The candidates are 13 crystals that contain aluminium. The goal is a band gap of 2.98 eV, within 0.10 eV. Each candidate is calculated separately with optB86b-vdW in VASP 6.6.1. The structures used here come from a prior relaxation with PBE. The search uses the known mean atomic mass of each candidate, given below.

| candidate | structure | mean atomic mass (u) |
|---|---|---|
| Al6NiRh3Ir2 | Pmmm | 76.15 |
| AlBiO3 | R32 | 56.79 |
| MgAlInO4 | R3m | 32.87 |
| InAlN2 | I-42d | 42.45 |
| NbAl4Mo | P2 | 49.46 |
| ScAlAs2 | R-3m | 55.45 |
| Sc2AlGa | Cmmm | 46.65 |
| YSc4AlN6 | C2/m | 31.65 |
| AlRh | P3m1 | 64.95 |
| AlPb | R-3m | 117.09 |
| BaTiAl2O6 | R32 | 33.52 |
| YScAl2O6 | P2_1/c | 28.38 |
| ScAlN2 | Pna2_1 | 24.99 |

Earlier results for crystals that contain aluminium show that those with a higher mean atomic mass mostly have a smaller band gap. This guides the choice of candidates.

The first calculation is for MgAlInO4. The band gap is 2.48 eV.

The target is higher than this result. The next choice is ScAlN2, whose mean atomic mass is lower, at 24.99 u. It gives 3.02 eV.

This crystal is the one that was looked for. The search ends here.